### InN (wurtzite): setting the mean nearest-neighbour distance by thickness of a film with (11-20) faces

The question is which thickness of a film with (11-20) faces brings the mean nearest-neighbour distance of InN (wurtzite) to 2.096 Å, within 0.003 Å. Calculations with PET-MAD-S 1.6 in UPET 0.3.1 answer it. Runs are possible only at 3.5, 5.3, 7.1 and 8.8 Å.

At 8.8 Å, the first result is 2.113 Å. The first setting lay at the edge of the range. The resulting value was too high. The search could only continue in one direction. It continued with 5.3 Å. The value there is 2.086 Å.

The target lies between the results at 5.3 Å and 8.8 Å. The next run is at 7.1 Å, between the two. It gives 2.095 Å. This is within the tolerance. The search ends.

Run log, in order of execution:

```
thickness (Å),mean nearest-neighbour distance (Å)
8.8,2.113
5.3,2.086
7.1,2.095
```